## Finding the pressure that gives CaSn2PbO6 (Pmm2) the wanted volume per atom

Goal: the pressure that brings the volume per atom of CaSn2PbO6 (Pmm2) to 12.485 Å³, within 0.050 Å³. Each run is a calculation with PBEsol in GPAW 26.7.0. The setup allows runs at 0, 3, 6 and 12 GPa, with no settings in between or beyond these.

Starting at 0 GPa, the calculation gives 13.418 Å³. So far the result is too high. It is known that pressure lowers the volume per atom. That points to 6 GPa as the next setting, and it gives 12.901 Å³. A linear estimate from the last two points puts the target near 10.8 GPa. I run at 12 GPa, the closest setting, and get 12.483 Å³. The target of 12.485 Å³ is now met within the tolerance, so the search ends after three runs.